The lattice parameter a of SiO2 (P4_12_12) is to reach 5.0051 Å, within 0.0030 Å, by a suitable choice of share of Si replaced by Ge. Calculations with PBEsol in VASP 6.6.1 find it. The search is restricted to 0, 25, 50, 75 and 100 %, since no other settings can be run.

Run 1, at 0 %, gives 5.0464 Å.

An end setting was used first and its value is too high. Only one side is left to search, and 25 % comes next, with 5.0294 Å.

A linear estimate gives about 61 %. The nearest setting that can be run is 50 %. It gives 5.0053 Å.

The result meets the target 5.0051 Å within the tolerance, so no further run is needed.